Finding the biaxial strain in the (001) plane that gives WMoO6 (Cmcm) the minimum direct gap I want

The aim is to locate the biaxial strain in the (001) plane for which the minimum direct gap of WMoO6 (Cmcm) comes to 0.874 eV within 0.007 eV, using LAK in VASP 6.6.1. The geometries used here come from an earlier relaxation with PBEsol. Runs are only possible at -4.5, -3, -1.5 and 0 %, so the answer has to come from one of those settings.

Starting at 0 %, the calculation yields 0.738 eV. The first run used the setting at the very end of the range, and its result was too low, so the search continued with the settings on the only side left, beginning with -3 %. It gave 0.818 eV. Drawing a straight line through the two most recent points puts the target near -5.1 %, so the next run is at -4.5 %, the closest setting available, and it yields 0.876 eV. That falls within the tolerance, so no further runs are needed.